Among 11 crystals of three elements, one with an effective electron mass of 0.12 mₑ, within 0.02 mₑ, was sought. The effective electron mass was calculated for one candidate at a time with VASP at the r2SCAN-L level. The candidates are listed below together with their band gap, taken from earlier calculations.

| candidate | band gap (eV) |
|---|---|
| B5As4P (R3m) | 1.288 |
| SnSiO4 (P6_3) | 3.280 |
| B2SbAs (Cm) | 0.743 |
| ZrGaAu (half-Heusler) | 0.677 |
| NbInPt (half-Heusler) | 0.517 |
| CsYSe2 (R-3m) | 2.068 |
| HfGaAu (half-Heusler) | 0.585 |
| YGaN2 (R-3m) | 1.804 |
| In2Ge2O7 (C2/m) | 2.236 |
| CaSiF6 (Fm-3m) | 7.796 |
| MgHgTe2 (I-42d) | 1.098 |

Since, for crystals of three elements, a larger band gap has mostly been accompanied by a larger effective electron mass in earlier results, candidates are chosen with this in view. A first calculation for CaSiF6 gave 0.64 mₑ. A result above the target was obtained, so B5As4P was selected, having a smaller band gap of 1.288 eV. The calculation gave 0.32 mₑ. Since the last result was too high, a candidate with a smaller band gap was taken. For NbInPt (0.517 eV), 0.13 mₑ was obtained. This crystal is therefore the one that was sought, and the search is ended.